## Reaching a target volume per atom in V2O5 (I4/mmm) by adjusting the pressure

The target is a volume per atom of 15.691 Å³ for V2O5 (I4/mmm), with a tolerance of 0.060 Å³. Runs with PET-OMat-S in UPET are made at different values of the pressure until it is met. The accessible settings are limited to 0, 2.5, 5 and 10 GPa.

The first setting tried is 0 GPa. It gives 16.017 Å³. So far the value is too high. The relevant fact is that pressure lowers the volume per atom. Accordingly, 2.5 GPa is tried next. Its result is 15.701 Å³. This meets the target of 15.691 Å³ within the tolerance. Two runs were needed in total.